Which of 16 crystals that contain tungsten has a density of 10.0 g/cm³, within 0.4 g/cm³? We calculate the density one candidate at a time with PET-OMat-S in UPET.

Known values of mean atomic mass for the candidates are as follows.

| candidate | structure | mean atomic mass (u) |
|---|---|---|
| TiW2CN2 | Amm2 | 75.9 |
| HfWN2 | Imm2 | 97.6 |
| TiCoRuW | P4mm | 97.9 |
| RuW3 | Cu3Au type | 163.1 |
| NbW7 | C2/m | 172.5 |
| TiWN2 | P-6m2 | 64.9 |
| WSiGe | Cm | 94.9 |
| ZrTaW2Mo4 | R-3m | 128.0 |
| Ta2NbWO8 | C2/m | 63.9 |
| Zr2W2C3 | R3m | 83.7 |
| Zr3RuW2Si3 | Amm2 | 91.9 |
| TaCo2Ru2W | Imm2 | 114.1 |
| Cu8W | I4/mmm | 76.9 |
| TiNiWMo | F-43m | 96.6 |
| CoNiPdWSi8 | R3m | 52.7 |
| Zn3WS6 | Fm-3m | 57.2 |

Earlier results for crystals that contain tungsten show that a higher mean atomic mass mostly goes with a higher density, which guides the choice of candidates.

Starting with Ta2NbWO8, we obtain a density of 8.6 g/cm³. To raise the result, the search moves to a higher mean atomic mass with Cu8W (76.9 u), which gives 10.2 g/cm³. The search concludes with this crystal, which matches the target.